Tuning the c-axis product of resistivity and mean free path of ScAl (CsCl type) by changing the share of Sc replaced by Ni

For ScAl (CsCl type), we looked for the share of Sc replaced by Ni at which the c-axis product of resistivity and mean free path was 19.69 ×10⁻¹⁶ Ω m², give or take 0.60 ×10⁻¹⁶ Ω m². We ran PBEsol in VASP at one setting after another. We could only run calculations at 0, 33.3, 66.7 and 100 %, so we limited the search to these settings.

We began with a run at 100 %, which gave 7.11 ×10⁻¹⁶ Ω m². We had started at one end of the range, and the result there was already too low. Because no setting lay further out on that side, the search could only continue in the other direction. The next run used 33.3 % and returned 11.31 ×10⁻¹⁶ Ω m². The value moved toward the target but did not reach it. We went further to 0 %, which gave 19.98 ×10⁻¹⁶ Ω m². Since this was close enough to the target of 19.69 ×10⁻¹⁶ Ω m², no further runs were needed. An interpolation between the runs put the exact value of 19.69 ×10⁻¹⁶ Ω m² at about 1.1 %.